## The Fermi velocity across crystals that contain manganese: looking for a given value

This section searches 13 crystals that contain manganese for one with a Fermi velocity of 5.2 ×10⁵ m/s. A deviation of 0.1 ×10⁵ m/s is allowed. Each candidate is calculated separately with LDA (VWN) in FLEUR. The structures used here come from an earlier relaxation with PBEsol. For all candidates, the mean atomic mass is already available. The following table lists it.

| candidate | structure | mean atomic mass (u) |
|---|---|---|
| MnPd2Sb | Heusler | 97.4 |
| MnCoPdPt | P4mm | 103.8 |
| Mn2NiPt | Pmmm | 90.9 |
| MnS | NiAs type | 43.5 |
| MnNi2Pt | Cmmm | 91.9 |
| MnBi | NiAs type | 132.0 |
| MnCoIrSi | F-43m | 83.5 |
| Hf2MnCo | P4/mmm | 117.7 |
| V2MnSi | Heusler | 46.2 |
| Mn2CoIr | C2/m | 90.3 |
| MnZn3 | Cu3Au type | 62.8 |
| Mn2Co | Fmmm | 56.3 |
| MnAu | CsCl type | 126.0 |

We use a trend to guide the search. For crystals that contain manganese, earlier results link a higher mean atomic mass to a higher Fermi velocity in most cases. The first crystal to be calculated is V2MnSi. It gives 2.3 ×10⁵ m/s. This is too low. The next choice is Hf2MnCo, which has a higher mean atomic mass of 117.7 u. Its result is 2.7 ×10⁵ m/s. Since the value is too low, the search moves to a higher mean atomic mass. The next candidate is MnBi, with 132.0 u. It gives 5.2 ×10⁵ m/s. The result lies within the tolerance. This crystal is the answer, found after three runs.